## Finding the pressure that gives BP (wurtzite) the wanted mean nearest-neighbour distance

At which pressure does the mean nearest-neighbour distance of BP (wurtzite) reach 1.951 Å, within 0.001 Å? We answer this with calculations using vdW-DF-cx in SIESTA 5.4.2. One practical point before we go on: calculations can be done only at 0, 1.5, 3 and 6 GPa.

The first run, at 0 GPa, gives 1.974 Å.

The value so far is too high. Since pressure usually brings the atoms closer together, the next run uses 3 GPa, and it gives 1.962 Å.

With a straight line through the two latest results, we expect the target near 5.7 GPa. The nearest setting we have is 6 GPa, and there we get 1.951 Å.

This result is within the tolerance, and we are done after three runs.